Which of 11 crystals that contain molybdenum has a Young's modulus of 69.30 GPa, within 1.00 GPa? To find out, we run rVV10 calculations in VASP 6.6.1, one candidate per run. The table below lists the formation energy of each candidate, known from earlier calculations.

<table>
<tr><th>candidate</th><th>structure</th><th>formation energy (eV/atom)</th></tr>
<tr><td>MoSe2</td><td>R3m</td><td>-0.585</td></tr>
<tr><td>MoTe2</td><td>R3m</td><td>-0.169</td></tr>
<tr><td>WMoSe6</td><td>Amm2</td><td>0.022</td></tr>
<tr><td>WMoS4</td><td>P-6m2</td><td>-0.928</td></tr>
<tr><td>MoTeSe</td><td>P6_3mc</td><td>-0.357</td></tr>
<tr><td>WMoTe4</td><td>P-6m2</td><td>-0.068</td></tr>
<tr><td>MoS2</td><td>P6_3/mmc</td><td>-0.964</td></tr>
<tr><td>W3MoSe8</td><td>P-6m2</td><td>-0.483</td></tr>
<tr><td>WMoTe4</td><td>Pmma</td><td>-0.069</td></tr>
<tr><td>WMoSe4</td><td>P-6m2</td><td>-0.517</td></tr>
<tr><td>MoTe2</td><td>P6_3/mmc</td><td>-0.171</td></tr>
</table>

Here is what guides the choice: among crystals that contain molybdenum, a higher formation energy mostly goes with a lower Young's modulus, going by earlier results. Our first calculation is for WMoSe4, which comes to 79.62 GPa. The value is too high. A crystal with a higher formation energy is taken next, MoTe2 (P6_3/mmc) (-0.171 eV/atom), and gives 64.12 GPa. From a straight line through the last two results, we'd want a formation energy around -0.287 eV/atom. That points to MoTeSe (-0.357 eV/atom), with a result of 71.94 GPa. Between -0.357 eV/atom and -0.171 eV/atom: that's the formation energy the wanted crystal should have, judging by the results and the rule we followed. Unfortunately, none of the untried candidates has a formation energy in that interval, so there's nothing left to pick. Of the three runs we made, the one that got nearest was for MoTeSe, at 71.94 GPa.